**Which biaxial strain in the (001) plane gives MnGa4 (Im-3m) the wanted volume per atom**

Goal: a volume per atom of 18.47 Å³ for MnGa4 (Im-3m), within 0.06 Å³, by choice of biaxial strain in the (001) plane. The runs are done with PBE in VASP 6.6.1. The calculations can be set up for the following settings and no others: 0, +1.2, +2.4 and +3.6 %.

The search begins at 0 %, with a result of 17.67 Å³. The value so far is too low. Since stretching a crystal usually gives it more volume, the next run uses +1.2 %. It gives 17.95 Å³. The last two runs define a line that meets the target near +3.4 %. Running at +3.6 %, the nearest setting, gives 18.59 Å³. We now know the answer lies between +1.2 % and +3.6 %. At +2.4 % the result is 18.27 Å³. Both neighbouring settings, +2.4 % and +3.6 %, miss the tolerance, although the target of 18.47 Å³ lies between their results. The search therefore reports +3.6 % as the closest, with 18.59 Å³. Interpolating linearly between the two results gives an estimate of about +3.1 %.